Finding a crystal with a target ionisation energy among films with (010) faces that contain oxygen

We want to find, among 12 films with (010) faces that contain oxygen, one with an ionisation energy of 5.4 eV (within 0.1 eV). Each candidate is calculated in turn using PW91 in SIESTA. All structures used here come from an earlier relaxation with PBEsol.

From earlier calculations, the band gap of each candidate is already known:

| candidate | crystal structure | film | band gap (eV) |
|---|---|---|---|
| TiSiN2O(010) | Cc | 5.8 Å | 1.9 |
| RbKCu2O4(010) | Amm2 | 4.7 Å | 0.9 |
| Si2N2O(010) | Cmc2_1 | 8.3 Å | 3.0 |
| PbCO3(010) | – | 8 Å, O at the surface | 3.5 |
| Ba2LaTaO6(010) | C2/m | 12.1 Å | 2.8 |
| Pb3C3S2O7(010) | – | 8 Å, S at the surface | 2.2 |
| SiGeO4(010) | P2_1/c | 8.7 Å | 2.8 |
| Sc2TiSiO7(010) | Cm | 8.7 Å | 3.9 |
| Li2NbSbO6(010) | Amm2 | 10.0 Å | 1.2 |
| Ta2O5(010) | Cmmm | 13.0 Å | 0.8 |
| MgZnO2(010) | C2/m | 4.5 Å | 0.2 |
| Pb3Se2C3O7(010) | – | 8 Å, Se at the surface | 1.7 |

To choose the next candidate, it helps that for films with (010) faces that contain oxygen a larger band gap has mostly gone with a higher ionisation energy in earlier results. I started with SiGeO4(010), whose ionisation energy comes out as 8.4 eV. The value is above the target. A crystal with a smaller band gap is needed, so I took Ta2O5(010) (band gap of 0.8 eV), and it gives 5.4 eV. With this result the crystal counts as a match for 5.4 eV, and no further candidates need to be checked.